At what strain along [11-20] under uniaxial stress does the density of Hf2TiNb3N6 (P3m1) reach 10.15 g/cm³, within 0.01 g/cm³? Calculations with LDA in VASP answer this. The choice of setting is limited to -1.5, 0, +1.5 and +3 %.

The first run, at 0 %, gives 10.20 g/cm³. The result is too high, and stretching a crystal usually lowers its density. So +1.5 % is the next setting. It yields 10.15 g/cm³. This meets the target, 10.15 g/cm³, within the tolerance. The search took two runs.